**Crystals that contain lead: screening by band gap**

Which of 12 crystals that contain lead has a band gap of 0.918 eV, within 0.090 eV? The band gap is calculated with PBEsol in VASP, one candidate at a time.

Each candidate with its known mean atomic mass:

| candidate | mean atomic mass (u) |
|---|---|
| PbSnS2 (C2/m) | 97.51 |
| Pt2SiPb (Pmc2_1) | 156.36 |
| ZnHgPbS3 (P3m1) | 94.89 |
| Ca2Ga3Pb3 (P-4m2) | 113.87 |
| LaTiAlPbO6 (F-43m) | 51.70 |
| NbInPb2O6 (P4/mmm) | 71.81 |
| ZrNb2Pb3O9 (P4mm) | 69.51 |
| LaVPb2O6 (Pmm2) | 70.02 |
| ZrTiPb2O6 (Imm2) | 64.95 |
| CdPb2Te2Se (P3m1) | 143.50 |
| Ge2SnPb3 (P3m1) | 147.59 |
| GePbSeS (R3m) | 97.72 |

In earlier results for crystals that contain lead, those whose mean atomic mass is higher mostly have a smaller band gap. The selection follows this rule, restricted to crystals that contain lead.

First candidate: CdPb2Te2Se, giving 0.772 eV. Below target, so a lower mean atomic mass is needed. Ca2Ga3Pb3, at 113.87 u, gives 0.000 eV. Contrary to the rule of thumb, Ca2Ga3Pb3 moves the result away from the target, which shows that the mean atomic mass is not the only factor. The search continues. The next candidate, LaVPb2O6, has a lower mean atomic mass of 70.02 u and gives 1.353 eV. Drawing a straight line through the last two results gives a mean atomic mass near 84.12 u. ZnHgPbS3, with 94.89 u, is the closest left and gives 0.695 eV. This is too low, so a crystal with a lower mean atomic mass is next: NbInPb2O6, with 71.81 u. It gives 0.895 eV. With this result the crystal meets the target of 0.918 eV, after five runs in all.